Here the biaxial strain in the (0001) plane is varied until the volume per atom of ZnTe (P6_3mc) comes to 28.19 Å³, allowing 0.08 Å³ either way. Each run is a PET-MAD-S 1.6+D3(BJ) calculation in UPET. Of all the settings one might want, only -2, -1, 0, +1 and +2 % can actually be computed.

I started at 0 %, which gives 27.97 Å³.

So far the result is too low, and because stretching a crystal usually gives it more volume, the search moves to +1 %. That run gives 28.36 Å³. The neighbouring settings 0 % and +1 % give results on either side of 28.19 Å³, but both miss the tolerance, and there is nothing in between to try. The better of the two is +1 %, with 28.36 Å³. Linear interpolation between them suggests the target would be reached at about +0.6 %.